### Target refractive index in crystals of space group F-43m

This search looks for a refractive index of 1.389, within 0.030, among 16 crystals of space group F-43m. Each candidate is calculated in turn, using PBE in Quantum ESPRESSO. Earlier calculations give the minimum direct gap of every candidate. The values are listed below.

```
candidate    minimum direct gap (eV)
TiSiO4                           4.2
ZrSiO4                           4.9
SiGeO4                           4.1
KAgSnF6                          1.7
CsRbPtCl6                        1.9
CsRbZrCl6                        3.7
CsClO4                           5.3
CsRbGeF6                         6.0
CsRbSnBr6                        1.3
TiGeO4                           4.3
MgSc4ZnN4F4                      1.9
HfSnO4                           3.7
CsRbHfCl6                        4.2
KAgSiF6                          3.3
KNaNbSbO6                        2.3
CsRbSnCl6                        2.5
```

Earlier results for crystals of space group F-43m show that those with a larger minimum direct gap mostly have a lower refractive index. This guides the choice.

We start with SiGeO4. It gives 1.478.

Too high. We pick a candidate with a larger minimum direct gap, ZrSiO4 (4.9 eV). The result is 1.521.

The result for ZrSiO4 moved away from the target, against the rule of thumb. So minimum direct gap is not all that counts. The search goes on. Since the value is too high, a candidate with a larger minimum direct gap is chosen. CsRbGeF6 (6.0 eV) gives 1.407.

This crystal is the match. The search took three runs.